For 9 crystals that contain magnesium, the effective electron mass is computed one by one with GLLB-SC using GPAW 26.7.0, until a value of 0.146 mₑ within 0.020 mₑ is found. Structural relaxation was carried out in advance with PBE. The table below lists the candidates together with their band gap, as obtained in earlier calculations.

```
candidate,structure,band gap (eV)
MgHgF4,Cmmm,4.63
Mg5ZnSe6,R3,4.23
MgZn2CdS4,P3m1,2.97
Mg3Cd5Te8,Amm2,2.16
Mg3Hg3Se5S,Cm,1.06
MgZn2CdSe2S2,Cmm2,2.73
MgZnCd2Se4,Pm,2.09
MgCO3,R-3c,8.46
Mg2SiSnP4,I-4,2.76
```

The choice is guided by earlier results for crystals that contain magnesium, in which the effective electron mass is mostly larger where the band gap is larger.

Starting with MgCO3, the result is 1.764 mₑ. Too high a value calls for a smaller band gap, and MgZnCd2Se4, with 2.09 eV, is calculated next, yielding 0.141 mₑ. This crystal is accordingly taken as the one that was looked for, and no further crystals are examined.